Calculations with PET-OMAD-S in UPET are used to establish the biaxial strain in the (001) plane that gives GeO2 (rutile) a strain normal to the plane of 1.0 %, to within 0.1 %. Calculations are available only at the settings -1.6, -0.8, +0.8 and +1.6 %.

A first calculation is made at -0.8 %, with the result 0.5 %. A value that is too low has been obtained up to this point. Given that a crystal that is stretched in a plane usually gets thinner across it, the next run is made at -1.6 %. The result is 1.0 %. The target of 1.0 % is thus reached within the tolerance, and the search ends here.